A search among crystals of space group P-6m2 for a crystal with a given mean nearest-neighbour distance

Aim of this experiment: find, among 8 crystals of space group P-6m2, one with a mean nearest-neighbour distance of 2.2003 Å (tolerance 0.0060 Å). Method: mBEEF in VASP, one candidate after the other.

For every candidate, the mean atomic mass is known beforehand. It is given in the following table.

| candidate | mean atomic mass (u) |
|---|---|
| Nb4WC2N3 | 62.2 |
| Nb4MoC2N3 | 53.4 |
| Ta2P3 | 91.0 |
| Nb2P3 | 55.7 |
| W2P3 | 92.1 |
| Mo2P3 | 57.0 |
| TaNb4C2N3 | 61.9 |
| Nb4VC2N3 | 48.9 |

Earlier results for crystals of space group P-6m2 show that those with a higher mean atomic mass mostly have a larger mean nearest-neighbour distance. This guides the choice of the next candidate.

The first calculation, for Ta2P3, gives 2.3487 Å. Since we are above the target, we move to a lower mean atomic mass. Nb2P3, at 55.7 u, gives 2.3557 Å. Against expectation, the value for Nb2P3 moved away from the target. We keep in mind that the mean atomic mass is only a rough guide and carry on. Since we are above the target, we move to a lower mean atomic mass. Nb4VC2N3, at 48.9 u, gives 2.1838 Å. Joining the two latest results by a straight line, we expect the target near a mean atomic mass of 49.6 u. We take Nb4MoC2N3, whose mean atomic mass of 53.4 u is nearest, and obtain 2.2042 Å. This value matches the target of 2.2003 Å, so the crystal is the one sought, and we stop here.